Finding the biaxial strain in the (100) plane that gives Al4GaSb5 (Imm2) the wanted mean nearest-neighbour distance

Using UPET with PET-MAD-S 1.6, we search for the biaxial strain in the (100) plane at which the mean nearest-neighbour distance of Al4GaSb5 (Imm2) comes to 2.659 Å within 0.001 Å. The choice is restricted to the settings -0.75, 0, +0.75 and +1.5 %, since runs are possible at these values only.

At 0 %, the starting point, the result is 2.672 Å.

It is well established that stretching a crystal usually moves its atoms apart. With the current value too high, the sensible next choice is -0.75 %, and it yields 2.659 Å.

The result falls within the tolerance, which completes the search in two runs.